### Screening crystals that contain molybdenum for a target shear modulus

The shear modulus of 10 crystals that contain molybdenum is calculated one by one with PET-OMat-S (UPET 0.3.1) until one reaches 74.59 GPa within 4.00 GPa.

Formation energy for each candidate, from earlier calculations:

```
candidate	structure	formation energy (eV/atom)
TiAlCoMo	F-43m	-0.02
CrMoCN	P-6m2	-0.27
Cr4MoN5	P-6m2	-0.53
W2MoSi6	Fmmm	-0.38
MoSiGe	P2_1/m	-0.26
MoB	I4_1/amd	-0.50
TiCoNiMo	F-43m	-0.05
TiTa2Co8Mo	P3m1	-0.18
Zr3V2MoSi3	Amm2	-0.67
ZrHfTi3MoN6	Cm	-1.53
```

Among crystals that contain molybdenum, those with a higher formation energy have mostly had a lower shear modulus in earlier results, so the search uses formation energy as a guide. Began with TiAlCoMo, which gives 35.42 GPa. Below target, so lower formation energy next: CrMoCN, formation energy −0.27 eV/atom, gives 213.05 GPa. Linear estimate: formation energy about −0.08 eV/atom. Closest remaining candidate TiCoNiMo (−0.05 eV/atom): 64.44 GPa. Estimate by straight line: formation energy ≈ −0.07 eV/atom. Next TiTa2Co8Mo (−0.18 eV/atom): 96.06 GPa. Search closed without a match. From the results so far and the rule guiding the search, the wanted crystal should have a formation energy between −0.18 eV/atom and −0.05 eV/atom. None of the untried candidates falls in that range. Closest result: TiCoNiMo, at 64.44 GPa. Stopped after four runs.